**Thickness of a film with (110) faces needed for a chosen minimum direct gap in GaN (zinc blende)**

Which thickness of a film with (110) faces brings the minimum direct gap of GaN (zinc blende) to 1.669 eV? We accept results within 0.005 eV. Each run is done with Quantum ESPRESSO at the PBEsol level. Runs can be done at 6.4, 7.9, 9.5 and 11.1 Å and nowhere else. Any answer has to come from one of these settings.

Starting point: 7.9 Å. This gives 1.679 eV. This is too high. One run does not show which way to go, so we try 11.1 Å next. It gives 1.603 eV.

The runs at 7.9 Å and 11.1 Å lie on either side of the target. A run at 9.5 Å, between them, gives 1.666 eV. This matches 1.669 eV within the tolerance. No further runs are needed.